Which of the sulfur-doped crystals that contain tellurium has the required change in volume per atom?

The task is to find, among 10 sulfur-doped crystals that contain tellurium, a crystal whose change in volume per atom is -2.1 % within 0.1 %. Each candidate is calculated in turn with r2SCAN+D3(BJ), using the unnamed code. The table below gives the distance to the site's neighbours of each candidate, taken from earlier calculations.

| candidate | crystal structure | defect | mean distance to neighbours (Å) |
|---|---|---|---|
| ZrHfTe2Se2 | P2/m | S-doped, cell of 24 atoms | 2.541 |
| Sb2Te2Se | R-3m | S-doped, cell of 65 atoms | 2.957 |
| HfTe2 | CdI2 type | S-doped, cell of 27 atoms | 2.539 |
| Pt5Te2Se8 | P-3m1 | S-doped, cell of 45 atoms | 2.463 |
| InCuTe2 | I-42d | S-doped, cell of 32 atoms | 2.425 |
| SbAs3Te6 | P2_1/m | S-doped, cell of 40 atoms | 2.642 |
| HfTaTeSe3 | Pm | S-doped, cell of 24 atoms | 2.494 |
| Bi3SbTe5Se | R3m | S-doped, cell of 40 atoms | 2.774 |
| InSiTe3 | P-31m | S-doped, cell of 30 atoms | 2.136 |
| In3CuP2Te2 | P-4m2 | S-doped, cell of 32 atoms | 2.641 |

In earlier results for sulfur-doped crystals that contain tellurium, those with a larger distance to the site's neighbours have mostly had a larger change in volume per atom, so we choose candidates with this in mind.

The first candidate is S-doped Bi3SbTe5Se, whose change in volume per atom comes out at -0.4 %.

Too high, so a smaller distance to the site's neighbours is wanted. We take S-doped InCuTe2 (2.425 Å), which yields -2.1 %.

This is the crystal that meets the target of -2.1 %, and we stop after two runs.